### Lattice parameter a of Zr (hcp) as a function of pressure

Problem: at which pressure does the lattice parameter a of Zr (hcp) reach 3.138 Å, within 0.005 Å? Calculations with PBEsol in Quantum ESPRESSO answer this. The set of settings for which results can be obtained is limited to 0, 2, 4 and 8 GPa.

Starting at 0 GPa gives 3.183 Å. With the value too high, the next setting is chosen on the side indicated by physics: pressure usually shortens the lattice parameters. This gives 2 GPa, with the result 3.159 Å. A straight line through the last two runs reaches the target at about 3.7 GPa. The nearest available setting is 4 GPa, which gives 3.136 Å. The result lies within the tolerance, and the search stops here, after three runs.